We look among 10 films that contain lead for an ionisation energy of 6.2 eV within 0.1 eV, calculating one candidate after another with LDA in VASP. Each structure was first relaxed with PBEsol.

Band gap for each candidate, from earlier calculations:

| candidate | crystal structure | film | band gap (eV) |
|---|---|---|---|
| PbSnS2(10-10) | R-3m | 8.3 Å | 0.359 |
| CdPbF4(001) | – | 8 Å, Cd at the surface | 3.529 |
| GeSnPbC(11-20) | P3m1 | 4.0 Å | 0.415 |
| PbI2(001) | rutile | 9.5 Å | 2.075 |
| Pb5TeSe2S2(100) | I4mm | 8.6 Å | 0.691 |
| Pb3SeS2(010) | Immm | 6.0 Å | 1.292 |
| PbF2(010) | Pnma | 7.7 Å | 4.263 |
| GePbSeS(110) | Pmn2_1 | 7.6 Å | 0.597 |
| CaPbS2(11-20) | R-3m | 6.1 Å | 0.248 |
| Pb2SeS(11-20) | P3m1 | 4.2 Å | 1.201 |

Among films that contain lead, a larger band gap has mostly gone with a higher ionisation energy in earlier results, and the choice follows this.

1. The first run, for PbSnS2(10-10), gives 4.8 eV.
2. Too low, hence PbI2(001), with band gap 2.075 eV, which is larger. It gives 6.2 eV.

This matches 6.2 eV within the tolerance, so this crystal is the one looked for.